The goal here is to find the share of Li replaced by Na at which LiF (rock salt) has an electronic permittivity of 1.868, within 0.009. We answer this with PBE, using Quantum ESPRESSO 7.5. Keep in mind that the settings are fixed in advance. Only 0, 25, 75 and 100 % can be used.

As a starting point, we take 25 %. The result is 1.982. That is too high. To find out which way to move, a second run at 0 % is needed. It gives 2.042. From the last two runs, a linear estimate gives about 73 %. The run at 75 %, the nearest setting available, yields 1.896. The last two runs define a straight line, which crosses the target at about 89 %. At 100 %, the nearest available setting, the result is 1.862. With this result close enough to 1.868, the search ends after four runs.

The table below lists all the runs described above, in the order in which they were carried out.

| share replaced (%) | electronic relative permittivity |
|---|---|
| 25 | 1.982 |
| 0 | 2.042 |
| 75 | 1.896 |
| 100 | 1.862 |